The aim was to find the biaxial strain in the (001) plane that brings the band gap of ScTaO4 (P2_1/c) to 3.769 eV, within 0.020 eV. The calculations used optB88-vdW in CP2K. The crystal structures had been relaxed beforehand with a different method, PBE. The calculations are limited to -3.6, -2.4, -1.2 and 0 %.

The first run, at -2.4 %, gave 3.896 eV.
The value was too high, but one run cannot show the direction. We therefore ran a second calculation at -1.2 % and obtained 3.821 eV.
A straight line through the last two runs reaches the target at about -0.4 %. The nearest available setting is 0 %, which gave 3.731 eV.
The search ends without a suitable setting. The neighbouring settings -1.2 % and 0 % bracket the target of 3.769 eV. Both results lie outside the tolerance. The nearer result is 3.731 eV, obtained at 0 %. Linear interpolation places the target at about -0.5 %.